Goal: find, among 13 crystals that contain sodium, a crystal whose formation energy is −0.794 eV/atom within 0.070 eV/atom. Calculations use MACE-MPA-0 in MACE 0.3.16, one candidate at a time.

The table below collects the mean nearest-neighbour distance of each candidate, known from previous calculations.

```
candidate           mean nearest-neighbour distance (Å)
Na2SrSnO4 (P-6m2)                                 2.191
NaSrIn3P4 (P-43m)                                 2.666
BaNaNbSnO6 (F-43m)                                2.198
NaHfCu3Se4 (P-43m)                                2.543
Na3Cu5O4 (Cm)                                     1.973
Na3Li3Sb2 (P3m1)                                  2.939
NaLaS2 (R-3m)                                     2.934
NaSrP (P-62m)                                     3.016
Ba2NaCu2AgO4 (P-1)                                2.069
Na3LiCl4 (P-43m)                                  2.553
Na5In3O4 (C2/m)                                   2.290
NaTaO2 (P6_3/mmc)                                 2.211
Na2ZnSiO4 (Pc)                                    1.859
```

Earlier results for crystals that contain sodium show that those with a larger mean nearest-neighbour distance mostly have a higher formation energy. This guides the choice among the candidates.

Starting with Na3LiCl4, the result is −1.861 eV/atom.

The result lies below the target, so the search moves to a larger mean nearest-neighbour distance. NaSrP, at 3.016 Å, gives −0.814 eV/atom.

This is the crystal we were looking for, so the search stops here.